I want to find which of 10 crystals of space group Cmmm has a shear modulus of 115 GPa, within 3 GPa. I calculate the shear modulus for one candidate at a time with PET-MAD-S 1.6 in UPET.

Earlier calculations give the following volumes per atom for the candidates:

| candidate | volume per atom (Å³) |
|---|---|
| Nb4CN3 | 11.0 |
| NaAsF4 | 14.1 |
| YSc4InN6 | 12.2 |
| SiGeO4 | 8.5 |
| TaW | 16.9 |
| NbMo5 | 16.1 |
| MoTe2O9 | 14.6 |
| Cr2MoO9 | 13.4 |
| Sc7InN8 | 11.4 |
| HfTa2NbN4 | 10.9 |

From what I have seen before for crystals of space group Cmmm, the shear modulus tends to fall as the volume per atom rises. I pick candidates on that basis.

First run: NbMo5, with a shear modulus of 90 GPa. Below target. Next candidate: MoTe2O9, volume per atom 14.6 Å³, which is smaller. It gives 113 GPa. Good enough: this crystal meets the target, and it took two runs.